Which strain along [010] under uniaxial stress gives Al2O3 (C2/m) a band gap of 6.643 eV, allowing 0.009 eV? The answer comes from calculations with HSE06@PBE, run in GPAW 26.7.0. All calculations start from structures that had been relaxed with LDA. Runs can only be done at -1.6, -0.8, 0, +0.8 and +1.6 %. Nothing in between is available.

A first run at 0 % gives a value of 6.710 eV. The value is above the target. To find the direction, a second run is made at +1.6 %, giving 6.618 eV. From a linear estimate through the last two points, the target lies near +1.17 %. The closest available setting, +0.8 %, yields 6.664 eV. Neither +0.8 % nor +1.6 %, adjacent among the available settings, gives a result within the tolerance, although their results enclose 6.643 eV. The closer of the two is +0.8 % with 6.664 eV. A linear estimate places the crossing at about +1.17 %.